This section determines the biaxial strain in the (0001) plane at which C (P6_3/mmc) attains a maximum zone-centre phonon frequency without LO shift of 1406.74 cm⁻¹, within 8.00 cm⁻¹, using r2SCAN+rVV10 calculations carried out in the unnamed plane-wave code. Calculations are available at 0, +1, +2 and +3 % and at no other settings.

A first calculation is made at 0 % and returns 1572.57 cm⁻¹. Too high a value from the first run, made at the end of the available range, leaves only one direction open. The next run therefore uses +2 % and gives 1458.68 cm⁻¹. Drawing a straight line through the two latest points, one expects the target at roughly +2.9 %. At +3 %, the nearest setting available, the calculation gives 1404.21 cm⁻¹. The target of 1406.74 cm⁻¹ is thereby met within the tolerance, after three runs in all.